The target is a density of 4.56 g/cm³, with a tolerance of 0.08 g/cm³, and the candidates are 8 crystals that contain antimony. Their density is calculated one by one with PBE in the unnamed plane-wave code.

The following table gives the mean atomic mass of each candidate, which is known beforehand.

<table>
<tr><th>candidate</th><th>mean atomic mass (u)</th></tr>
<tr><td>MgSb (rock salt)</td><td>73.03</td></tr>
<tr><td>Ge2Sb (I4/mmm)</td><td>89.01</td></tr>
<tr><td>Sb2Te4O (P-6m2)</td><td>109.99</td></tr>
<tr><td>Sc2SbAs (P6/mmm)</td><td>71.65</td></tr>
<tr><td>Al3InSb4 (I-42m)</td><td>85.35</td></tr>
<tr><td>BiSbS4 (P6/mmm)</td><td>76.50</td></tr>
<tr><td>AgSb7 (P1)</td><td>120.02</td></tr>
<tr><td>Al2Ga3Sb5 (I-4m2)</td><td>87.19</td></tr>
</table>

Among crystals that contain antimony, earlier results show that those with a higher mean atomic mass mostly also have a higher density. This trend guided the choice of candidates.

The search begins with AgSb7, for which the calculation gives 6.54 g/cm³. This is too high, so a crystal with a lower mean atomic mass is tried next: Al3InSb4, whose mean atomic mass is 85.35 u. It gives 4.49 g/cm³. This crystal is therefore the one that was sought, found after two runs.